Here's a search through 12 crystals that contain aluminium for a mean nearest-neighbour distance of 2.12 Å (tolerance 0.03 Å). Each mean nearest-neighbour distance is an LDA calculation in CP2K 2026.2, done one candidate at a time.

The table lists the mean atomic mass of each candidate, which was known beforehand:

```
candidate,mean atomic mass (u)
Al5Mo3 (P4/mmm),52.84
AlBN2 (Pmc2_1),16.45
Al3Ga2InSb4P2 (C2),73.68
Al5InSb6 (Pm),81.69
AlGa2N3 (Cm),34.74
Sc2Al2InN5 (C2/m),32.87
AlGa3Sb4 (Cm),90.40
Zr2Al (P6_3/mmc),69.81
Al3Hg5 (C2),135.49
Al2Ni (CdI2 type),37.55
YSc4AlN6 (Cm),31.65
AlNi (CsCl type),42.84
```

Looking at earlier results for crystals that contain aluminium, those with a higher mean atomic mass tend to have a larger mean nearest-neighbour distance. I used that to pick candidates.

The first calculation is for Al3Hg5. It gives 2.73 Å.

That's above the target. Next is Al5InSb6, whose mean atomic mass is lower at 81.69 u, and it gives 2.65 Å.

Too high. Moving to a lower mean atomic mass, the next candidate is Sc2Al2InN5 (32.87 u), which gives 2.10 Å.

This crystal fits 2.12 Å, which means the search is over after three runs.